The question is at which biaxial strain in the (0001) plane the in-plane stress of GaS (P6_3/mmc) reaches 1.4 GPa, within 0.2 GPa. I answer it with PBE+D3(BJ) calculations in Quantum ESPRESSO. Only the following settings can be run: -1.6, -0.8, +0.8 and +1.6 %.

My first setting was +0.8 %, which gives 1.0 GPa.

Status: the value is too low. From physics, more stretching needs more tensile stress. I therefore ran +1.6 % next, which returned 2.0 GPa. The search ends without a match. Between the neighbouring settings +0.8 % and +1.6 % the result crosses 1.4 GPa, but neither run is within tolerance. I record +0.8 % as the closest, with 1.0 GPa, and estimate by straight-line interpolation that 1.4 GPa would be reached at about +1.12 %.